**Crystals of space group Fm-3m that contain titanium: selecting by Young's modulus**

Which of these 10 crystals of space group Fm-3m that contain titanium has a Young's modulus of 48.01 GPa, within 8.00 GPa? Each candidate is calculated in turn, with MACE-MPA-0 in MACE.

Each candidate has a known formation energy from earlier work. The values are these:

```
candidate  formation energy (eV/atom)
Ba2TiNbO6                     -3.0882
BaCaTi2O6                     -3.2099
CaTi2SnO6                     -2.7915
Ba2ZrTiS6                     -1.6948
Ba2ZrTiO6                     -3.3024
TiNb3                          0.0190
Ba2TiSnO6                     -2.7761
Sr2TiNbO6                     -3.1161
LaYTi2O6                      -3.2348
Ba2TiRuO6                     -2.5686
```

In crystals of space group Fm-3m that contain titanium, the Young's modulus is mostly lower where the formation energy is higher. Earlier results show this, and we use it to choose.

The first candidate is Sr2TiNbO6. Its Young's modulus comes out at 227.77 GPa. The last result is too high. So a crystal with a higher formation energy is next: TiNb3, with 0.0190 eV/atom. It gives 19.46 GPa. Too low. Next comes a crystal with a lower formation energy, Ba2TiRuO6 (-2.5686 eV/atom). Result: 218.73 GPa. The result is above the target. So the next pick is Ba2ZrTiS6, with a higher formation energy of -1.6948 eV/atom. It gives 85.07 GPa. After four runs, no crystal was found. The wanted crystal should have a formation energy from -1.6948 eV/atom to 0.0190 eV/atom. This follows from the results and from the rule that guided the search. None of the remaining candidates falls in that window. The nearest value came from TiNb3: 19.46 GPa.